**Picking a crystal with a set electron affinity from films with (11-20) faces that contain sulfur**

This brief searches 8 films with (11-20) faces that contain sulfur for one whose electron affinity is 3.0 eV, to within 0.1 eV. Each candidate is calculated in turn with HSE06, using VASP. These calculations start from structures that had already been relaxed with PBE.

Below, the band gap of each candidate is given as found in earlier calculations.

\begin{tabular}{lrrr}
\hline
candidate & crystal structure & film & band gap (eV) \\
\hline
ZnHg2SeS2(11-20) & P3m1 & 8.3 Å & 1.81 \\
Cd3TeSeS(11-20) & P3m1 & 4.4 Å & 2.83 \\
Cu3AuSO(11-20) & R3m & 13.1 Å & 2.17 \\
ZnHgSeS(11-20) & P3m1 & 6.2 Å & 2.51 \\
Pb4SeS3(11-20) & R-3m & 10.7 Å & 0.71 \\
Cd2HgSeS2(11-20) & P3m1 & 6.4 Å & 2.19 \\
Cd3SeS2(11-20) & P3m1 & 4.3 Å & 2.97 \\
MgPbSeS(11-20) & R3m & 4.0 Å & 3.30 \\
\hline
\end{tabular}

Earlier results for films with (11-20) faces that contain sulfur show that those with a larger band gap mostly have a smaller electron affinity. This guides the choice of candidates. Calculating Pb4SeS3(11-20) first gives an electron affinity of 4.1 eV. Since the value is too high, we turn to Cu3AuSO(11-20), with a larger band gap of 2.17 eV. The result is 3.8 eV. This is too high, so a crystal with a larger band gap is tried next: MgPbSeS(11-20), whose band gap is 3.30 eV. It gives 2.6 eV. A linear estimate from the last two results places the target near a band gap of 2.92 eV. The closest remaining candidate is Cd3SeS2(11-20) (2.97 eV), which yields 3.5 eV. The search ends here without a match. From the results so far and the rule that guided the search, the wanted crystal should have a band gap between 2.97 eV and 3.30 eV, but none of the untried candidates falls in that range. The closest result came from MgPbSeS(11-20), at 2.6 eV.